Which of 10 crystals of space group F-43m has an elastic constant C44 of 65.35 GPa, to within 2.00 GPa? To answer this, candidates are calculated one after another with MACE-MPA-0, using MACE 0.3.16. Earlier calculations give the following values of the volume per atom for the candidates.

| candidate | volume per atom (Å³) |
|---|---|
| Cr4AlCuTe8 | 26.488 |
| InCoAgAu | 16.956 |
| Ni2AuSn | 15.255 |
| BaNaTiBiO6 | 13.878 |
| AuPdPtSn | 17.570 |
| TiCO4 | 16.467 |
| SiGeO4 | 19.183 |
| HfTaZnRe | 16.717 |
| SrNbCrPbO6 | 13.082 |
| ZnAl4CdO8 | 10.272 |

Among crystals of space group F-43m, earlier results indicate that a larger volume per atom mostly goes with a lower elastic constant C44. The selection of candidates is guided accordingly.

The first candidate is Cr4AlCuTe8, whose elastic constant C44 comes out as 24.21 GPa. The result lies below the target. Accordingly, SiGeO4 was selected, whose volume per atom of 19.183 Å³ is smaller. Its calculation yielded 64.23 GPa. This identifies the crystal sought, and no further candidates need to be examined.